Question: which of 10 crystals of space group C2 reaches a minimum direct gap of 3.3 eV, to within 0.1 eV? Candidates are run one after another with LDA in VASP. The crystal structures were relaxed with PBE before these calculations.

Here is the mean atomic mass of every candidate, known beforehand:

```
candidate,mean atomic mass (u)
YScSi2O7,27.46
Ge3Se2O4,48.87
SrAg4PbO4,79.03
ScAlSi2O7,21.83
TiSiO4,23.32
Ti3Se2O4,40.62
ScGaSi2O7,25.71
ScInSi2O7,29.81
Si2SnO6,30.10
Si2GeO6,24.98
```

In earlier results for crystals of space group C2, the ones with a higher mean atomic mass have mostly had a smaller minimum direct gap. We use this to pick the next candidate.

Starting with YScSi2O7, we get 4.7 eV. Since that is too high, we pick Ge3Se2O4, whose mean atomic mass is higher at 48.87 u. Its result is 1.0 eV. Drawing a straight line through the last two points, the target should sit near a mean atomic mass of 35.56 u. Ti3Se2O4 is nearest among those left, with 40.62 u, and comes out at 1.3 eV. That is too low, so next comes a crystal with a lower mean atomic mass: ScInSi2O7, at 29.81 u. It gives 3.3 eV. That matches the target of 3.3 eV, so the search ends here.